Here the task is to find the pressure that brings the density of InCu (R-3m) to 9.3 g/cm³, with a tolerance of 0.1 g/cm³. The runs are done with PBE in VASP 6.6.1. For this question I work with the settings 0, 5, 10, 15 and 20 GPa only, because those are the ones at which a run can be done.

My first calculation is at 0 GPa. It gives 8.0 g/cm³. The current result is too low. I use the fact that pressure raises the density, so 10 GPa is the natural next step. It gives 8.9 g/cm³. The linear estimate from the last two runs is about 14.4 GPa. The nearest setting I can use is 15 GPa, and there I obtain 9.3 g/cm³. That meets the target 9.3 g/cm³ within the tolerance, and I stop.